Here we look for a crystal with a band gap of 3.4 eV, within 0.1 eV, among 8 crystals that contain lithium. One candidate at a time is calculated with mBJ using VASP. These calculations start from structures that had already been relaxed with PBEsol. Before starting, here is the mean atomic mass of each candidate, which is already known.

| candidate | mean atomic mass (u) |
|---|---|
| LiZnPTe4 (I-4) | 88 |
| KLiNb2O6 (R32) | 33 |
| LiNbO3 (R3c) | 30 |
| NaLiAs2Se4 (Cm) | 62 |
| LiLaTi2O6 (Amm2) | 34 |
| Li2NbBiO6 (R-3) | 41 |
| Li16Nb2P8O (R-3) | 21 |
| KLiTa2O6 (R3) | 50 |

What do earlier results for crystals that contain lithium tell us? Mostly, a higher mean atomic mass goes together with a smaller band gap, and we will let this guide the choice.

1. Starting with Li2NbBiO6, the calculation yields 2.0 eV.
2. This is too low, so a crystal with a lower mean atomic mass is taken next: LiNbO3, with 30 u. It gives 4.2 eV.
3. Next, we draw a straight line through the last two results. It meets the target near a mean atomic mass of 34 u, so we take LiLaTi2O6, the closest remaining candidate at 34 u, and get 3.3 eV.

That value is close enough to the target of 3.4 eV, and this crystal is the one the search was after. It took three runs.